Target basal-plane Drude plasma energy for Ru (hcp) and the pressure that yields it

The basal-plane Drude plasma energy of Ru (hcp) depends on the pressure. Which pressure gives 8.50 eV, within 0.01 eV? PBE calculations in VASP 6.6.1 are used to find out. Runs are available only at 0, 2.5, 5, 7.5 and 10 GPa.

Starting at 0 GPa gives 8.31 eV. The first run used the setting at the end of the range, and its value was too low. Only settings on one side remain. The next run uses 2.5 GPa and gives 8.38 eV. By a straight line through the last two results, the target lies near 6.8 GPa. So the next run is at 7.5 GPa. It gives 8.50 eV. That is close enough to 8.50 eV. Search done after three runs.